Screening of films that contain arsenic for a target ionisation energy

The aim of this search is to identify, among 9 films that contain arsenic, one whose ionisation energy equals 5.29 eV to within 0.02 eV. Each candidate was calculated individually with the unnamed plane-wave code at the r2SCAN level.

The table below gives the mean nearest-neighbour distance of each candidate, taken from earlier calculations.

| candidate | crystal structure | film | mean nearest-neighbour distance (Å) |
|---|---|---|---|
| GaInSbAs(11-20) | R3m | 6.6 Å | 2.573 |
| Ga3As2P(100) | I-4m2 | 8.0 Å | 2.385 |
| AlGaAsN(11-20) | P3m1 | 5.3 Å | 2.009 |
| BAs(110) | zinc blende | 15.2 Å | 2.049 |
| In2SbAs(110) | I-42d | 6.7 Å | 2.682 |
| GaAs(10-10) | wurtzite | 13.8 Å | 2.423 |
| LaAs2(001) | P2_1/c | 10.2 Å | 2.669 |
| Al6SbAs3P2(010) | Cm | 18.2 Å | 2.407 |
| KNa2AsO4(100) | I-42m | 8.6 Å | 1.953 |

The choice of the next candidate draws on earlier results for films that contain arsenic, in which a larger mean nearest-neighbour distance was mostly accompanied by a lower ionisation energy. Starting with GaAs(10-10), the calculated ionisation energy is 5.10 eV. This is too low, so a crystal with a smaller mean nearest-neighbour distance was chosen next: Ga3As2P(100), with a mean nearest-neighbour distance of 2.385 Å. It gives 5.30 eV. The search thus ends with this crystal, whose value agrees with the target of 5.29 eV within the tolerance.